This workflow searches for the thickness of a film with (001) faces that brings the mean nearest-neighbour distance of RbF (rock salt) to 2.847 Å (tolerance 0.003 Å). Each run is a PBE calculation in Quantum ESPRESSO. Calculations can be carried out only at 5.7, 11.5, 17.2 and 23 Å, so any answer is restricted to these settings.

The search begins with a run at 5.7 Å. The result is 2.773 Å. With the first run at the limit of the range giving too low a value, the remaining settings all lie on one side of it. Of these, 17.2 Å is taken next. The result is 2.838 Å. This moves towards the target without reaching it. Continuing in the same direction, 23 Å gives 2.846 Å. As this falls within the tolerance, the search is complete after three runs.